Target for this search: a formation energy of -0.66 eV/atom, within 0.05 eV/atom, among 13 crystals of space group R3m that contain carbon. The candidates are calculated one by one with r2SCAN in GPAW. From previous calculations, the following values of the volume per atom are known for the candidates.

| candidate | volume per atom (Å³) |
|---|---|
| TiNbSiC | 13.6 |
| TiNbCN | 10.4 |
| TiWCN | 10.1 |
| HfMoCN | 11.1 |
| TaNbVC2 | 12.0 |
| HfTiC | 14.8 |
| ZrSi3Ge3C | 18.8 |
| TaMoSiC | 13.5 |
| NbMoSiC | 13.6 |
| TiVCN | 9.3 |
| TiTaCN | 10.4 |
| HfMoSiC | 14.3 |
| TaWSiC | 13.5 |

Earlier results for crystals of space group R3m that contain carbon show that those with a larger volume per atom mostly have a higher formation energy. This trend guides the choice of candidates here. First, HfMoSiC was calculated, giving -0.41 eV/atom. Too high. Following the rule of thumb, TaMoSiC was chosen next for its smaller volume per atom of 13.5 Å³, and it gave -0.22 eV/atom. The result for TaMoSiC moved away from the target, contrary to the rule of thumb. The volume per atom is evidently not the sole factor. The search continues. As the value is too high, the search moved to a smaller volume per atom, choosing HfMoCN (11.1 Å³). The calculation gave -0.86 eV/atom. A linear estimate from the last two results placed the target at a volume per atom of about 11.8 Å³. The nearest candidate left was TaNbVC2 (12.0 Å³), which gave -0.63 eV/atom. The result matches the target of -0.66 eV/atom, so this is the crystal that was looked for. The search took four runs.